**Biaxial strain in the (100) plane as a means of setting the mean nearest-neighbour distance of HfTi3N4 (C2/m)**

For HfTi3N4 (C2/m), we seek the biaxial strain in the (100) plane that yields a mean nearest-neighbour distance of 2.1049 Å to within 0.0009 Å, by means of PET-OMAD-S calculations in UPET 0.3.1. The settings considered here are limited to -3, -2, -1 and 0 %.

The search begins at −1 %, where the value is 2.0980 Å.

The present value is too low. Because stretching a crystal usually moves its atoms apart, the appropriate next setting is 0 %, and this yields 2.1044 Å.

The result agrees with 2.1049 Å to within the tolerance, so the search ends here, after two runs in total.